Adjustment of strain along [010] under uniaxial stress to set the volume per atom of Re2Mo2Se3S5 (Pm)

The volume per atom of Re2Mo2Se3S5 (Pm) was to be brought to 18.019 Å³, within 0.010 Å³, by choice of the strain along [010] under uniaxial stress. The runs used PBE+D3(BJ) in VASP. Only the settings -0.8, 0, +0.8 and +1.6 % were available for the runs.

A first run at +0.8 % gave 17.954 Å³.
Because stretching a crystal usually gives it more volume and the value so far was too low, the setting +1.6 % was tried next. It gave 18.025 Å³.
The value lay within the tolerance, which ended the search.
Interpolating between the runs gave about +1.532 % for exactly 18.019 Å³.